The pressure is sought at which the density of Al2SbAs (P4/mmm) reaches 5.082 g/cm³, within 0.010 g/cm³. This is answered by calculations with r2SCAN in GPAW. No settings other than 0, 1, 2 and 4 GPa can be used for the runs.

The starting point is 0 GPa. There, 4.950 g/cm³ is found. 1 GPa is chosen next. The reason is that the current value is too low and pressure raises the density. The run at 1 GPa gives 5.015 g/cm³. From a linear estimate, the target is expected near 2.0 GPa. So 2 GPa is used, as the closest setting. The result is 5.077 g/cm³. This lies within the tolerance of the target. The search is finished after three runs.